The question here is at which biaxial strain in its plane the mean nearest-neighbour distance of GaInSe2 (single layer) reaches 2.5952 Å, within 0.0020 Å. We'll answer it with PBEsol calculations in GPAW. Keep in mind that the choices are 0, +1.2, +2.4 and +4.8 %. We can't do a run at any other setting.

At 0 %, the result is 2.5545 Å. The value so far is too low, and we know that stretching a crystal usually moves its atoms apart. That points us to +1.2 %, which gives 2.5645 Å. If you draw a straight line through the last two points, it reaches the target near +4.9 %. So we go to +4.8 %, the closest available, and get 2.5957 Å. This result meets the target within the tolerance, and with three runs made, we're finished.

The table below lists every run described so far, in the order it was made.

```
strain (%)  mean nearest-neighbour distance (Å)
0                                        2.5545
1.2                                      2.5645
4.8                                      2.5957
```